For ZrHfTi2O8 (Pmm2), the strain along [001] under uniaxial stress is sought at which the volume per atom comes to 12.781 Å³ (within 0.008 Å³). Calculations with PBEsol in VASP 6.6.1 were used for this. Calculations can be carried out at 0, +1.2, +2.4 and +3.6 % only.

At +3.6 %, a value of 12.831 Å³ is obtained.
The value so far is too high. Since stretching a crystal usually gives it more volume, the next run uses +2.4 %, which gives 12.778 Å³.
That lies within the tolerance, and no further runs were needed.
Interpolating between the runs, a value of exactly 12.781 Å³ is estimated at about +2.47 %.